## A search over crystals that contain titanium for a given formation energy

We want to find, among 11 crystals that contain titanium, one with a formation energy of -0.746 eV/atom, give or take 0.060 eV/atom. I calculate the formation energy with PET-OMat-S in UPET for one candidate after the other. Here is the mean nearest-neighbour distance of each candidate, as known from earlier calculations:

| candidate | structure | mean nearest-neighbour distance (Å) |
|---|---|---|
| Hf3Ti2CN4 | R3m | 2.21 |
| TiNb2Cu6Pt | P4mm | 2.61 |
| Ti2Pb3S7 | I4/mmm | 2.55 |
| Hf2Ti3MoN6 | Cm | 2.13 |
| Zr2Ti2VN5 | Imm2 | 2.16 |
| ZrHf2TiN4 | P2/m | 2.23 |
| Hf3Ti4N7 | Immm | 2.16 |
| Ti2Ta2NiRu5 | P4mm | 2.65 |
| ZrTiNbN3 | I4mm | 2.15 |
| HfTi2VSi4 | Pmmm | 2.58 |
| Hf3TiN4 | Pm-3m | 2.24 |

What helps here is that, for crystals that contain titanium, earlier results show a larger mean nearest-neighbour distance mostly going with a higher formation energy. I picked candidates on that basis. The first calculation, for ZrHf2TiN4, gave -1.785 eV/atom. That is too low, so the next candidate has a larger mean nearest-neighbour distance: HfTi2VSi4, with 2.58 Å. It gave -0.423 eV/atom. A straight line through the last two results puts the target at a mean nearest-neighbour distance of about 2.50 Å. Of the candidates left, Ti2Pb3S7 comes nearest, at 2.55 Å, and it gave -0.737 eV/atom. Since that is close enough to -0.746 eV/atom, this crystal is the one the search was meant to find, and the search ends after three runs.